Out of 13 crystals of space group I-42d that contain antimony, we look for a crystal whose mean nearest-neighbour distance comes to 2.8118 Å, allowing 0.0300 Å. Its mean nearest-neighbour distance is computed candidate by candidate with PBEsol in VASP. Each candidate's mean atomic mass, known beforehand, appears in the table that follows.

| candidate | mean atomic mass (u) |
|---|---|
| CuSbN2 | 53 |
| In2SbAs | 107 |
| Ga2SbP | 73 |
| GeSnSb2 | 109 |
| BeSnSb2 | 93 |
| BSi2Sb | 47 |
| GaAlSb2 | 85 |
| ZnSnSb2 | 107 |
| InAlSb2 | 96 |
| CdSiSb2 | 96 |
| MgSiSb2 | 74 |
| CdSnSb2 | 119 |
| NaSbN2 | 43 |

The choice of candidates is guided by what earlier results show for crystals of space group I-42d that contain antimony, namely that those with a higher mean atomic mass mostly have a larger mean nearest-neighbour distance.

We start with CuSbN2, for which the calculation gives 2.0442 Å. Since the value lies below the target, we turn to a crystal with a higher mean atomic mass, namely CdSnSb2 with 119 u, and obtain 2.8055 Å. This crystal is therefore the one the search was looking for.